Which of the 9 crystals of space group C2 that contain selenium reaches a minimum direct gap of 0.29 eV, within 0.05 eV? The candidates are calculated in turn with LDA, using GPAW. The geometries entering these calculations come from an earlier relaxation with PBEsol.

The candidates and their known mean atomic mass are as follows.

| candidate | mean atomic mass (u) |
|---|---|
| Al2Ag2SeS3 | 55.61 |
| TeSe5 | 87.08 |
| MgHgSnSe2S2 | 80.81 |
| Li2Ga2TeSe3 | 64.73 |
| Sc2Cu2SeS3 | 49.02 |
| CdHgSnSe2S2 | 93.40 |
| ZnHgSnSe2S2 | 86.68 |
| PtSn3Se2S6 | 75.13 |
| Nb2ZnCdSe7 | 83.31 |

Among crystals of space group C2 that contain selenium, a higher mean atomic mass has mostly been found together with a smaller minimum direct gap in earlier results. The search makes use of this.

We begin with MgHgSnSe2S2, which gives 1.12 eV. Too high. We move to a higher mean atomic mass and take TeSe5, whose mean atomic mass is 87.08 u. The result is 0.27 eV. This agrees with the target of 0.29 eV within the tolerance, which identifies the crystal sought after two runs.